We searched 10 crystals of two elements for one with a Fermi velocity of 4.83 ×10⁵ m/s, within 0.20 ×10⁵ m/s. Each candidate was calculated in turn with PBE in Elk 10.4.9. All structures were first relaxed with PBE+D3(BJ). The known mean atomic mass of every candidate is listed below.

| candidate | mean atomic mass (u) |
|---|---|
| PtSb2 (I4/mmm) | 146.2 |
| PtPb2 (I4/mmm) | 203.2 |
| TiS2 (CdI2 type) | 37.3 |
| NiTe2 (CdI2 type) | 104.6 |
| PtBi2 (I4/mmm) | 204.3 |
| PtAs2 (I4/mmm) | 115.0 |
| PtSn2 (I4/mmm) | 144.2 |
| GeSe2 (CdI2 type) | 76.9 |
| MoN (I4/mmm) | 55.0 |
| PtTe2 (CdI2 type) | 150.1 |

Earlier results for crystals of two elements show that those with a higher mean atomic mass mostly have a higher Fermi velocity. We used this to guide the choice.

NiTe2 was calculated first. It gives 6.07 ×10⁵ m/s. To lower the result, we chose MoN, whose mean atomic mass is lower (55.0 u). This gives 4.88 ×10⁵ m/s. This crystal meets the target of 4.83 ×10⁵ m/s, and the search ends.